Which of 13 films that contain selenium has an ionisation energy of 5.63 eV, within 0.05 eV? We calculate the ionisation energy one candidate at a time with PBE in the unnamed plane-wave code.

Earlier calculations give the band gap of each candidate:

```
candidate	crystal structure	film	band gap (eV)
PbSe(110)	rock salt	13.2 Å	0.96
MgZn3Se2S2(11-20)	P3m1	10.0 Å	2.17
CdHgSeS(11-20)	P3m1	6.5 Å	1.45
Pb4SeS3(11-20)	R-3m	8.6 Å	1.34
Pb4TeSeS2(11-20)	R3m	11.0 Å	0.81
Pb6Te2SeS3(100)	C2/m	13.2 Å	0.96
Zn3Cd3TeSe3S2(10-10)	P31m	6.3 Å	1.96
SnSe2(110)	I-42d	17.8 Å	1.11
Cd6TeSe2S3(10-10)	P31m	13.0 Å	1.27
Mg3HgSeS3(11-20)	P3m1	10.3 Å	1.83
BeCdTeSe(11-20)	P3m1	8.3 Å	1.83
Cd4SeS3(11-20)	P3m1	8.5 Å	1.75
Zn2Hg2TeSe2S(11-20)	R3m	8.6 Å	1.05
```

Earlier results for films that contain selenium show that those with a larger band gap mostly have a higher ionisation energy. This guides the choice of candidates.

The calculation for PbSe(110), the first candidate, yields an ionisation energy of 4.70 eV. This is too low, so the next candidate has a larger band gap: Mg3HgSeS3(11-20), with 1.83 eV. It gives 5.87 eV. From the last two results, a linear estimate points to a band gap of roughly 1.65 eV. Among those left, Cd4SeS3(11-20) is closest with 1.75 eV. It returns 6.04 eV. Cd4SeS3(11-20) did not follow the expected trend: its result lies further from the target. Other factors besides the band gap matter, and the search continues. Since the value is above the target, we turn to CdHgSeS(11-20), with a smaller band gap of 1.45 eV. It returns 5.79 eV. A straight line through the last two results puts the target at a band gap of about 1.26 eV. Of the remaining candidates, Cd6TeSe2S3(10-10) comes nearest (1.27 eV), and it gives 5.68 eV. This crystal falls within the tolerance and is therefore the match. The search took five runs.